**Tuning the density of Fe2CoNi (P-6m2) by share of Fe replaced by Pd**

The question was at which share of Fe replaced by Pd the density of Fe2CoNi (P-6m2) reached 10.243 g/cm³, within 0.090 g/cm³. I answered it with calculations using PBE in VASP. Only the settings 0, 33.3, 50, 83.3 and 100 % were available for runs, so I could not check anything in between.

At 83.3 %, the first result was 9.963 g/cm³. The value was below the target, but a single run gave no direction, so I tried 33.3 % as well. That gave 9.049 g/cm³.

Drawing a straight line through the last two results put the target at roughly 99 %, so I ran the closest available setting, 100 %. It gave 10.252 g/cm³. The result was within the tolerance, which ended the search after three runs.